The aim of this series is to determine at which pressure the basal-plane Drude plasma energy of Ag (hcp) reaches 9.198 eV, within 0.004 eV. Calculations with PBEsol in FLEUR MaX-R8.1 are used to answer this. The runs are restricted to 0, 1.5, 3 and 4.5 GPa, and no other settings are available.

The initial run was made at 0 GPa and produced 9.114 eV. The starting setting was the most extreme one available. Its value fell short of the target. Settings on the far side do not exist, so the search moved the other way. With 1.5 GPa, the value is 9.134 eV. The last step went in the right direction but not far enough, so the next run was made further on, at 3 GPa. It gave 9.175 eV. A linear estimate from the last two results places the target at about 3.8 GPa. The run was made at 4.5 GPa, the closest setting available, and yielded 9.199 eV. The result is within the tolerance, so no further runs are required.

The following table records each of these runs in the sequence in which it was performed.

```json
[
  {"pressure (GPa)": 0, "basal-plane Drude plasma energy (eV)": 9.114},
  {"pressure (GPa)": 1.5, "basal-plane Drude plasma energy (eV)": 9.134},
  {"pressure (GPa)": 3, "basal-plane Drude plasma energy (eV)": 9.175},
  {"pressure (GPa)": 4.5, "basal-plane Drude plasma energy (eV)": 9.199}
]
```